### Crystals of space group R3: search for a set Debye temperature

The aim was to find which of 12 crystals of space group R3 had a Debye temperature of 446 K, within 9 K. The Debye temperature was calculated with PBEsol in VASP, one candidate at a time. Values of the mean nearest-neighbour distance, taken from earlier calculations, were available for all candidates and are listed below.

\begin{tabular}{lr}
\hline
candidate & mean nearest-neighbour distance (Å) \\
\hline
HfZn2SnO6 & 2.00 \\
AlGa3O6 & 1.91 \\
HfZn2GeO6 & 1.94 \\
Ti2AlCuO6 & 1.90 \\
HfZn2SiO6 & 1.86 \\
Y2GaInO6 & 2.08 \\
MgCdSn2O6 & 2.07 \\
Al3GaO6 & 1.87 \\
LuAlIn2O6 & 2.00 \\
NaSn2BiO6 & 2.12 \\
LaY2AlO6 & 2.06 \\
LuAl2InO6 & 1.93 \\
\hline
\end{tabular}

Among crystals of space group R3, a larger mean nearest-neighbour distance had mostly gone with a lower Debye temperature in earlier results, and the candidates were chosen accordingly.

Ti2AlCuO6 was calculated first and gave 644 K.

Since the value was above the target, the search moved to a larger mean nearest-neighbour distance with MgCdSn2O6, at 2.07 Å, which gave 447 K.

MgCdSn2O6 met the target with 447 K, after two runs.